This search covers 13 crystals that contain sulfur and targets a density of 4.23 g/cm³ within 0.20 g/cm³. The density is calculated for each candidate in turn, with rVV10 in the unnamed plane-wave code. Each candidate's mean atomic mass is already available, as shown below.

```json
[
  {"candidate": "C4S3Cl4", "structure": "P-1", "mean atomic mass (u)": 26.0},
  {"candidate": "GaIn3Se3S", "structure": "P3m1", "mean atomic mass (u)": 85.4},
  {"candidate": "SnS2", "structure": "Ibam", "mean atomic mass (u)": 60.9},
  {"candidate": "Bi8S9", "structure": "R-3m", "mean atomic mass (u)": 115.3},
  {"candidate": "VS2", "structure": "CdI2 type", "mean atomic mass (u)": 38.4},
  {"candidate": "GeBiSbS4", "structure": "R3m", "mean atomic mass (u)": 75.9},
  {"candidate": "Zr3HfS8", "structure": "P-3m1", "mean atomic mass (u)": 59.1},
  {"candidate": "FeSbSe2S2", "structure": "P-6m2", "mean atomic mass (u)": 66.6},
  {"candidate": "Sb2S3", "structure": "Pnma", "mean atomic mass (u)": 67.9},
  {"candidate": "GaInSeS2", "structure": "Cmc2_1", "mean atomic mass (u)": 65.5},
  {"candidate": "Ta2W2Te4SeS3", "structure": "P3m1", "mean atomic mass (u)": 117.9},
  {"candidate": "W4Te3Se3S2", "structure": "P3m1", "mean atomic mass (u)": 118.3},
  {"candidate": "WSeS", "structure": "R3m", "mean atomic mass (u)": 98.3}
]
```

In earlier results for crystals that contain sulfur, candidates with a higher mean atomic mass were mostly those with a higher density. This informs which one we try next. Starting with Ta2W2Te4SeS3, we obtain a density of 8.39 g/cm³. The result is above the target. Next is Zr3HfS8, with a lower mean atomic mass of 59.1 u, giving 4.27 g/cm³. That matches the target of 4.23 g/cm³, so this is the crystal sought.